Objective: find the pressure at which the minimum direct gap of GaCuO2 (R-3m) reaches 2.387 eV, within 0.010 eV. Method: r2SCAN calculations in the unnamed code. Calculations can be carried out for 0, 2.5, 5, 7.5 and 10 GPa only, and at no other setting.

A first calculation at 0 GPa returns 2.193 eV.

The extreme setting used first gave a value below the target, so the search continues on one side only, with 2.5 GPa. The result is 2.271 eV.

The last step went in the right direction but not far enough. The next run is at 5 GPa, further on. It gives 2.345 eV.

By a linear estimate, the target lies at about 6.4 GPa. Running at the nearest available setting, 7.5 GPa, gives 2.414 eV.

The results for the adjacent settings 5 GPa and 7.5 GPa enclose 2.387 eV, yet each lies outside the tolerance. The closest result belongs to 7.5 GPa and amounts to 2.414 eV. Joining the two results by a straight line gives an estimate of about 6.5 GPa for the target.